## A scan over the pressure to reach a wanted lattice parameter c for CoRuSi4 (R-3m)

This search asks which pressure gives CoRuSi4 (R-3m) a lattice parameter c of 20.5124 Å, within 0.0100 Å. The calculations are done with r2SCAN in VASP. Runs can be done at 0, 1.5, 3 and 6 GPa, but not at any setting in between or beyond.

Our starting point is 0 GPa, which gives 20.5607 Å. Physics helps here: pressure usually shortens the lattice parameters. As the current value is too high, we move to 1.5 GPa. The result is 20.5097 Å. That falls close enough to 20.5124 Å, and the search is done.